Which of 12 films that contain carbon has an electron affinity of 4.0 eV, within 0.1 eV? We calculate the electron affinity for one candidate at a time with r2SCAN in GPAW 26.7.0.

The table below lists the band gap of each candidate from earlier calculations.

```
candidate,crystal structure,film,band gap (eV)
GeSiC2(100),P-4m2,"4.7 Å, H-capped",3.103
BaCSNCl(010),P2_1/m,4.6 Å,4.645
CsCSN(100),Pnma,12.3 Å,4.859
BaMgC2O6(11-20),R-3m,10.1 Å,4.447
Ag2CO3(001),P2_1/m,14.8 Å,1.104
Si2GeSnC2(11-20),P3m1,3.5 Å,1.133
WMoSi2C4(11-20),P3m1,4.6 Å,0.286
Si3Ge2SnC2(11-20),P3m1,7.2 Å,0.475
K2PtC2(11-20),P-3m1,7.6 Å,0.468
TiSiC2(11-20),P3m1,9.7 Å,1.149
CaCN2(11-20),R-3m,7.4 Å,3.436
ZrSiC2(10-10),P6_3mc,14.2 Å,0.241
```

Within films that contain carbon, earlier results show that the electron affinity is mostly smaller when the band gap is larger. Candidates are chosen with this in mind. Starting with CsCSN(100), we get 0.9 eV. This is too low, so the next candidate has a smaller band gap: Ag2CO3(001), with 1.104 eV. It gives 5.4 eV. We need a lower value and therefore a larger band gap. The next candidate, GeSiC2(100) (3.103 eV), yields 2.0 eV. Since the value is below the target, the next choice is Si2GeSnC2(11-20), whose band gap is smaller at 1.133 eV. The result is 4.1 eV. The result matches the target of 4.0 eV, so this is the crystal sought. The search ends after four runs.